Calculations with r2SCAN in VASP, made one candidate at a time, are used to find which of 9 crystals of space group Cm reaches a band gap of 0.58 eV, within 0.05 eV. Each structure had first been relaxed with LDA, a separate method from that used for the calculations themselves. The candidates and their known values of mean atomic mass are these:

| candidate | mean atomic mass (u) |
|---|---|
| In2Cd3SiO8 | 51.6 |
| Al2Cd3SiO8 | 39.1 |
| TaSiGe | 93.9 |
| In2SbP | 95.6 |
| Ge2Sb2Se5 | 87.1 |
| Cd6TeSe2S3 | 88.0 |
| MoSiGe | 65.6 |
| SiGe2Sn | 73.0 |
| Ga2Cd3SiO8 | 45.2 |

Earlier results for crystals of space group Cm show that those with a higher mean atomic mass mostly have a smaller band gap, which helps to guide the choice.

First up is SiGe2Sn: its band gap comes out at 0.41 eV.

Since the value is below the target, a crystal with a lower mean atomic mass comes next. In2Cd3SiO8, whose mean atomic mass is 51.6 u, yields 0.60 eV.

That settles it: this is the crystal that meets the target of 0.58 eV.